A crystal with a density of states near the Fermi level of 0.28 states/eV per atom, within 0.01 states/eV per atom, is sought among 8 crystals of space group C2/m that contain tin. One candidate at a time is calculated with PBE in SIESTA.

The mean nearest-neighbour distance of each candidate is known from earlier calculations. The values are listed below.

| candidate | mean nearest-neighbour distance (Å) |
|---|---|
| In2Sn5 | 3.260 |
| Li2Au3Sn | 2.821 |
| ZnSnO2 | 2.148 |
| InAuSn | 2.902 |
| Na6ZnSn2 | 3.016 |
| Ge3Sn4 | 2.931 |
| In3Sn2 | 3.324 |
| In2AuSn2 | 3.018 |

Earlier results for crystals of space group C2/m that contain tin show that those with a larger mean nearest-neighbour distance mostly have a higher density of states near the Fermi level. This guides the choice among the candidates. Candidate 1 is InAuSn. Its density of states near the Fermi level is 0.39 states/eV per atom. Too high a result calls for a smaller mean nearest-neighbour distance. The candidate Li2Au3Sn, at 2.821 Å, gives 0.28 states/eV per atom. The target is met by Li2Au3Sn, at 0.28 states/eV per atom. In total, two runs were made.